# Screening films with (001) faces for a wanted value of ionisation energy

I search 14 films with (001) faces for an ionisation energy of 5.321 eV, allowing 0.100 eV. One candidate at a time, I compute the ionisation energy with PBEsol in the unnamed plane-wave code.

From earlier calculations, the candidates have the following band gaps.

\begin{tabular}{lrrr}
\hline
candidate & crystal structure & film & band gap (eV) \\
\hline
Al2Ga2GeO8(001) & C2/m & 7.6 Å & 1.333 \\
RuWO4(001) & P-42\_1m & 11.3 Å & 0.162 \\
MgH2(001) & rutile & 18.0 Å & 3.221 \\
TaInO4(001) & P2/c & 10.3 Å & 2.757 \\
KF(001) & rock salt & 21.2 Å & 5.381 \\
ScVO4(001) & I4\_1/a & 13.2 Å & 2.395 \\
BaFe2Se3(001) & Pnma & 4.5 Å & 0.207 \\
NaMgF3(001) & Pnma & 10.7 Å & 5.901 \\
CuPbAsO4(001) & P-1 & 15.0 Å & 1.682 \\
GdNbO4(001) & I4\_1/a & 5.5 Å & 3.068 \\
BeInN(001) & Cmce & 5.0 Å & 0.856 \\
PbS(001) & rock salt & 11.8 Å & 1.143 \\
KNa2SbS4(001) & I-42m & 11.7 Å & 2.177 \\
NbNiO4(001) & P2/c & 5.0 Å & 0.492 \\
\hline
\end{tabular}

In earlier results for films with (001) faces, the ionisation energy is mostly higher when the band gap is larger. This tells me which candidate to try. First I calculate NaMgF3(001): 7.976 eV. The result is above the target. Next I try CuPbAsO4(001), whose band gap is smaller (1.682 eV), and obtain 6.502 eV. The value is too high, so the next candidate is RuWO4(001), with a smaller band gap of 0.162 eV. It yields 5.301 eV. This is the crystal I was looking for, found after three runs.